## Identification of a crystal with a given band gap among sheets that contain zirconium

The aim is to identify, among 13 sheets that contain zirconium, a crystal with a band gap within 0.050 eV of 1.602 eV. The band gap is obtained with PBEsol in Quantum ESPRESSO for a single candidate at a time.

Earlier calculations provide the mean nearest-neighbour distance for every candidate. These values are given in the following table.

| candidate | mean nearest-neighbour distance (Å) |
|---|---|
| ZrMoS4 | 2.44 |
| Zr3HfS12 | 2.33 |
| Zr4Se3S5 | 2.57 |
| ZrTi3Se4S4 | 2.46 |
| Zr4Te3Se4S | 2.67 |
| Zr3Cl4F2 | 2.39 |
| Zr2TiMoSe8 | 2.57 |
| Zr3TiSe4S4 | 2.52 |
| ZrHf3S12 | 2.33 |
| Zr4TeSe4S3 | 2.61 |
| ZrSnSe2S2 | 2.58 |
| ZrF2 | 2.24 |
| Zr4Te3SeS4 | 2.63 |

The choice follows a trend seen in earlier results for sheets that contain zirconium, in which a larger mean nearest-neighbour distance mostly goes with a smaller band gap.

The first calculation concerns ZrMoS4, and the result is 0.000 eV.

Since the value is too low, ZrF2 is calculated next, its mean nearest-neighbour distance (2.24 Å) being smaller. The result is 1.581 eV.

The search thus ends with this crystal, whose value matches the target of 1.602 eV within the tolerance.